For GaSe (P6_3/mmc), the biaxial strain in the (10-10) plane is sought that gives a volume per atom of 26.2 Å³ to within 0.1 Å³. Each setting is evaluated with rVV10 in the unnamed plane-wave code. Calculations are available only at -1, 0, +1 and +2 %, so the question can be answered only for these settings.

Starting at 0 %, the calculation returns 25.7 Å³.

Given that stretching a crystal usually gives it more volume, and that the present value is too low, the setting +1 % follows. Its result is 26.2 Å³.

In total two runs were needed, as this result falls within the tolerance.